**Search over biaxial strain in the (10-10) plane for a set minimum direct gap in CdCO3 (R-3c)**

We want the biaxial strain in the (10-10) plane that brings the minimum direct gap of CdCO3 (R-3c) to 3.61 eV, give or take 0.01 eV. Calculations with PBE, run in the unnamed plane-wave code, are used to find it. The set-up allows -3.6, -2.4, -1.2 and 0 % only, so any answer has to come from one of these.

First run at -2.4 %: 3.70 eV.

Too high so far. A second run at 0 % is needed to see which way to move. Result: 3.61 eV.

Inside the tolerance, so no further runs are needed. Two runs in all.